In this part we want to find the thickness of a hydrogen-capped film with (110) faces at which the ionisation energy of SiGe (zinc blende) reaches 4.67 eV, within 0.02 eV. To answer this we ran calculations with PW91 in VASP. The calculations could be done at 3.9, 5.9, 7.9 and 9.8 Å only.

The first run, at 5.9 Å, gives 4.80 eV.
This is higher than we want, and we need a second point to see which way to go. At 3.9 Å we get 5.08 eV.
This moved away from the target, so the next run is on the other side, at 7.9 Å: 4.67 eV.
We stopped here, since this result is within the tolerance. In total the search took three runs.